**Finding the biaxial strain in the (001) plane that gives Ta2Nb2Si3Ge (Pm) a target density**

For Ta2Nb2Si3Ge (Pm), we look for the biaxial strain in the (001) plane at which the density comes to 9.25 g/cm³ within 0.01 g/cm³. All runs use PBEsol and are done in VASP. Runs can be done at -1.5, -0.75, 0, +0.75 and +1.5 %, but not at any setting in between or beyond.

Our starting point is 0 %, which gives 9.21 g/cm³. Physics helps here: stretching a crystal usually lowers its density. As the current value is too low, we move to -0.75 %. The result is 9.27 g/cm³. No setting hits the target. The target of 9.25 g/cm³ lies between the results for -0.75 % and 0 %, which are neighbouring settings, but neither is close enough. The nearest is -0.75 % with 9.27 g/cm³. A straight line between the two results reaches the target at about -0.50 %.